Among 12 crystals that contain nickel, one was sought with an elastic constant C44 of 139.5 GPa, within 3.0 GPa. The PET-OMat-S calculations, run in UPET, took one candidate at a time.

For each candidate, the volume per atom was known from previous calculations. These values are collected in the following table.

| candidate | structure | volume per atom (Å³) |
|---|---|---|
| Fe2Co3Ni3 | P-4m2 | 10.99 |
| NiCuIrRu | F-43m | 13.07 |
| Ti2Ni3S2 | R-3m | 13.55 |
| CaCoNiAs2 | I-4m2 | 16.61 |
| Al6CoNi4Pt | P4/mmm | 12.40 |
| Fe5Co6NiPt2 | P4mm | 12.00 |
| MnNiRhSi | F-43m | 12.54 |
| Fe3Ni2Rh | P3m1 | 12.04 |
| Co2Ni2Ag | R-3m | 12.32 |
| HfNiO3 | R-3 | 11.50 |
| NiAg | WC type | 14.26 |
| NiCuRu2 | R-3m | 12.76 |

The choice of candidates drew on a pattern seen earlier in crystals that contain nickel: where the volume per atom was larger, the elastic constant C44 was mostly lower.

First came NiAg, and its elastic constant C44 turned out to be 38.6 GPa.

The value was too low, pointing to a smaller volume per atom. The next candidate, Fe2Co3Ni3 with 10.99 Å³, gave 138.1 GPa.

This crystal met the target, and the search ended there.